### Which pressure brings CoAgPtRu (Pmmm) to the desired lattice parameter b

At which pressure does the lattice parameter b of CoAgPtRu (Pmmm) reach 3.825 Å, within 0.002 Å? To answer this I ran calculations with PBEsol in VASP. As it stands, we can compute results at 0, 1.5, 3 and 4.5 GPa and at no other settings.

The calculation at 0 GPa, the first of the series, gave 3.835 Å.

With the result too high, I relied on the fact that pressure usually shortens the lattice parameters. That points towards 1.5 GPa, which gave 3.824 Å.

With this result the target is met within the tolerance, after two runs.